My aim in this section is to find the share of Sn replaced by Pb at which Sn2SeS (single layer) attains a lattice parameter a of 4.2519 Å, to within 0.0050 Å. The calculations were done with PBEsol, using VASP. The available data are limited to the settings 0, 25, 50, 75 and 100 %.

The first run, at 0 %, gives 4.1336 Å. I began at one end of the range of settings, and the result there was too low. All remaining candidates lie on the opposite side, so the second run uses 50 %. It gives 4.2123 Å. The straight line through the previous two results meets the target near 75 %. I chose 75 % as the closest setting and obtained 4.2433 Å. Since the last change brought the value closer but not close enough, I went further, to 100 %, where the result is 4.2552 Å. This meets the target of 4.2519 Å within the tolerance, which concludes the search. If I interpolate between the runs, the value 4.2519 Å itself corresponds to about 93.1 %.